### Search over biaxial strain in the (100) plane for a chosen density of Al4CuRu (Cmmm)

This search looks for the biaxial strain in the (100) plane at which the density of Al4CuRu (Cmmm) equals 5.50 g/cm³ within 0.01 g/cm³. Each run is an r2SCAN calculation in VASP 6.6.1. In this workflow I am limited to the settings -1.5, -1, -0.5 and 0 %.

My first run is at 0 % and gives 5.44 g/cm³.

The value so far is too low. Since stretching a crystal usually lowers its density, I moved to −1 %, which gave 5.50 g/cm³.

The search is complete after two runs, as the result falls within the tolerance.